Steering AlBN2 (P3m1) towards a target electronic permittivity through the share of Al replaced by Sc

At what share of Al replaced by Sc does the electronic permittivity of AlBN2 (P3m1) reach 5.79, to within 0.10? Calculations with PBEsol in VASP 6.6.1 answer the question. The choice is limited, as the calculations can be carried out only at 0, 33.3, 66.7 and 100 %.

The first run, at 0 %, gives 4.94. The search began at an extreme setting, and the result came out too low. That leaves settings on one side only. Trying 33.3 % next gives 5.79. That is within the tolerance, so the search stops here.